Dependence of the minimum direct gap of SiGeO4 (Cmmm) on biaxial strain in the (001) plane

At which biaxial strain in the (001) plane does SiGeO4 (Cmmm) reach a minimum direct gap of 5.368 eV, within 0.020 eV? This is determined by calculations with GLLB-SC in GPAW. Input structures: relaxed with PBEsol. Runs exist for 0, +1, +2 and +3 % only. Other settings are not covered.

Starting value: 5.235 eV at +1 %. Below target, direction unknown. Next run at +2 %: 5.109 eV. From the last two points, a straight line predicts the target at about -0.1 %. Running at 0 %, the nearest available value, gives 5.372 eV. The result matches 5.368 eV within the tolerance. The search ends after three runs.